To find the pressure that gives Ba2LaTaO6 (R-3) a minimum direct gap of 3.966 eV within 0.006 eV, I ran a series of PBE calculations with Quantum ESPRESSO. I could run the calculations only at the following settings: 0, 4, 8 and 16 GPa.

My first calculation was made at 8 GPa and gave 3.946 eV.
The result lay below the target, and with only one run the direction was unclear. A run at 0 GPa gave 3.773 eV.
The last step went the wrong way, so I moved to 16 GPa, on the other side, which gave 3.962 eV.
The result meets the target of 3.966 eV within the tolerance, which ended the search after three runs.